**A crystal with the wanted electron affinity among films with (100) faces that contain oxygen**

Here is the search for an electron affinity of 6.00 eV, within 0.10 eV, among 10 films with (100) faces that contain oxygen. Each candidate was calculated in turn with LDA in CP2K. Before these calculations, I relaxed the structures with PBEsol. Here is the band gap for each candidate, taken from earlier calculations:

```
candidate      crystal structure    film  band gap (eV)
SiGeO4(100)                 Cmmm   9.1 Å           2.36
ScInO3(100)                 C2/m  17.2 Å           1.98
ZrTiO4(100)                 C2/m  18.2 Å           3.22
TiO2(100)               P4_2/mnm   6.9 Å           2.03
ScAlO3(100)                 C2/m  18.5 Å           4.06
SnO2(100)                 rutile   4.8 Å           1.67
ZrO2(100)                 Pca2_1   5.3 Å           3.63
TiGeO4(100)                 Cmmm   6.4 Å           2.49
KLaTi2O6(100)              I-42m   5.5 Å           3.05
Mg4ZnO5(100)                C2/m   4.3 Å           0.37
```

Among films with (100) faces that contain oxygen, a larger band gap has mostly gone with a smaller electron affinity in earlier results. That steered which candidate I picked next.

SiGeO4(100) came first and gave 5.81 eV. The value was below the target. Going to a smaller band gap meant TiO2(100), at 2.03 eV, which gave 6.04 eV. That puts it within the tolerance, so I stopped the search with this crystal.